### Search over biaxial strain in the (10-10) plane for a target in-plane stress of Ba2NaLiAs2 (P-62m)

Calculations with CHGNet 0.3.0 in the chgnet package are used to find the biaxial strain in the (10-10) plane at which the in-plane stress of Ba2NaLiAs2 (P-62m) comes to −0.80 GPa, within 0.08 GPa. Only the settings -3, -1.5, +1.5 and +3 % are available for the runs.

A first run was made at −1.5 %, giving −0.33 GPa.

The value obtained so far is too high. Since more stretching needs more tensile stress, the next run is made with −3 %, which gives −0.78 GPa.

The value is accepted, since it falls within the tolerance of the target. The search ends after two runs.